How the pressure sets the mean nearest-neighbour distance of ScAl2Ga3N6 (P3m1)

Calculations with PBE, run in Quantum ESPRESSO, are used to find the pressure that brings the mean nearest-neighbour distance of ScAl2Ga3N6 (P3m1) to 1.9238 Å, allowing 0.0010 Å either way. Any answer has to come from a short list, since runs are available at 0, 2, 4 and 8 GPa and nowhere in between.

Starting at 4 GPa, we obtain 1.9360 Å. So far the value is too high. Since pressure usually brings the atoms closer together, the next setting to try is 8 GPa, which gives 1.9231 Å. The result is within the tolerance, so the search finishes after two runs. Exactly 1.9238 Å would come at roughly 7.78 GPa, to judge by interpolating between the runs.